Problem: which of the 9 crystals of space group Pmm2 that contain platinum has a formation energy of -0.466 eV/atom, to within 0.030 eV/atom? The formation energy is calculated with PET-MAD-S 1.6 in UPET 0.3.1, one candidate at a time.

For reference, earlier calculations provide the volume per atom of every candidate:

\begin{tabular}{lr}
\hline
candidate & volume per atom (Å³) \\
\hline
LaGaPt2Ge & 19.465 \\
KYPt2As2 & 21.946 \\
VPtIrRe & 14.136 \\
Zn2Cd4PdPt & 17.296 \\
MgZn4In3Pt4 & 16.718 \\
KYPt2Sb2 & 24.131 \\
KYPt2P2 & 20.603 \\
KYPt2Bi2 & 26.799 \\
ZnCd2Pt & 17.328 \\
\hline
\end{tabular}

Earlier results suggest that, for crystals of space group Pmm2 that contain platinum, a larger volume per atom usually comes with a lower formation energy, so we choose accordingly. Candidate 1 is KYPt2As2, with a formation energy of -0.873 eV/atom. Since the value falls short of the target, we choose a smaller volume per atom: MgZn4In3Pt4 (16.718 Å³), which gives -0.479 eV/atom. That matches the target within the tolerance, and the search is complete after two runs.